Finding the biaxial strain in the (001) plane at which TaNbO5 (Pm) attains a chosen maximum zone-centre phonon frequency without LO shift

I sought the biaxial strain in the (001) plane at which the maximum zone-centre phonon frequency without LO shift of TaNbO5 (Pm) reaches 820 cm⁻¹ within 1 cm⁻¹, using PBEsol calculations in the unnamed plane-wave code. Calculations can be carried out only at the following settings: -1.2, 0, +1.2 and +2.4 %.

The first run, at 0 %, gave 829 cm⁻¹. With the result above the target and no direction yet known, I tried -1.2 % next, which gave 835 cm⁻¹.

The last step moved the wrong way, so I next tried +1.2 %, on the other side, which gave 824 cm⁻¹. A straight line through the last two runs reaches the target at about +2.1 %. The nearest available setting is +2.4 %, which gave 820 cm⁻¹. The result agrees with the target within the tolerance, and the search was complete after four runs.